There are 10 crystals of three elements to choose from. We look for one with an effective hole mass of 0.893 mₑ, within 0.090 mₑ, calculating one candidate at a time with PBE+D4 in CP2K 2026.2.

The following table gives the minimum direct gap of the candidates. The values come from earlier calculations.

```
candidate  structure  minimum direct gap (eV)
AlBN2           P3m1                    5.134
Al2SeS           R3m                    2.315
Al2SeS         P-6m2                    2.301
Mg5ZnS6         Cmmm                    1.677
MgCO3           R-3c                    5.550
Mg5ZnO6         Cmmm                    3.557
Al3SbAs2       I-4m2                    1.199
KBiO2           R-3m                    1.707
GaBP2            R3m                    1.233
Cu2AuI3         P3m1                    0.450
```

The choice is guided by a trend seen in earlier results for crystals of three elements. In these, the effective hole mass is mostly larger where the minimum direct gap is larger.

We begin with Al2SeS (R3m), which gives 0.478 mₑ.

The next candidate, Mg5ZnO6, has a larger minimum direct gap of 3.557 eV, since the last result was too low. It gives 0.842 mₑ.

The result falls within the tolerance around the target. This crystal is therefore the one looked for, found after two runs.